The question here is at which biaxial strain in the (010) plane the density of Sr2ZrO4 (Pbam) reaches 5.159 g/cm³, to within 0.005 g/cm³. We answer it with MACE-MPA-0+D3(BJ) calculations in MACE. The available settings are -1, -0.5, 0, +0.5 and +1 %. Any answer therefore has to be one of these values.

A first run at 0 % returns 5.205 g/cm³. The result so far is too high. Since stretching a crystal usually lowers its density, the next setting should lie on the side that corrects this, so we ran +1 %, which gave 5.157 g/cm³. That is close enough to the target of 5.159 g/cm³, and no further runs were needed. In total the search took two runs.